**Finding the share of I replaced by Cl that gives K2ReI6 (Fm-3m) its target formation energy**

The question for K2ReI6 (Fm-3m) is at which share of I replaced by Cl its formation energy reaches -0.9277 eV/atom, within 0.0300 eV/atom. We answer it with PBE calculations in GPAW 26.7.0. For this study, runs are limited to 0, 33.3, 50, 83.3 and 100 %, with nothing in between.

The first run, at 100 %, gives -1.3347 eV/atom. Too low at the very first setting, which was already at the edge of the range. So the search can only continue on one side, and 50 % is the next stop. It returns -1.0324 eV/atom. A linear estimate from the last two points puts the target near 33 %, so we run the closest setting, 33.3 %, and get -0.9464 eV/atom. The search ends here, since this is within the tolerance. Total: three runs.